**Picking from crystals that contain thorium by elastic constant C12**

Goal: which of 10 crystals that contain thorium has an elastic constant C12 of 69.8 GPa, within 2.0 GPa? Elastic constant C12 calculated one candidate at a time, with SevenNet-l3i5 in SevenNet 0.13.0.

Each candidate already has a calculated formation energy. The values are below.

| candidate | structure | formation energy (eV/atom) |
|---|---|---|
| ThPtSn | half-Heusler | -1.07 |
| Th2Al | I4/mcm | -0.24 |
| ThPdSn | half-Heusler | -0.87 |
| Th3Pb2 | P4/mbm | -0.27 |
| Th5Sb3 | P6_3/mcm | -0.69 |
| ThBiSe | P4/nmm | -1.07 |
| ThSeO | P4/nmm | -2.92 |
| ThNi2P2 | P4/nmm | -1.05 |
| Th5Sn3 | P6_3/mcm | -0.49 |
| ThMn2Ge2 | I4/mmm | -0.50 |

We pick using a trend seen before in crystals that contain thorium. Those with a higher formation energy mostly have a lower elastic constant C12. The trend is not assumed beyond crystals that contain thorium.

ThSeO first. Result: 100.3 GPa.

The value is too high. With a higher formation energy of -1.07 eV/atom, ThPtSn is next and gives 77.8 GPa.

Linear estimate: formation energy near -0.41 eV/atom. Nearest remaining candidate is Th5Sn3, at -0.49 eV/atom. Got 62.8 GPa.

From the last two results, a straight line points to a formation energy of about -0.76 eV/atom. Ran Th5Sb3 (-0.69 eV/atom): 70.8 GPa.

This is the one. We stop here.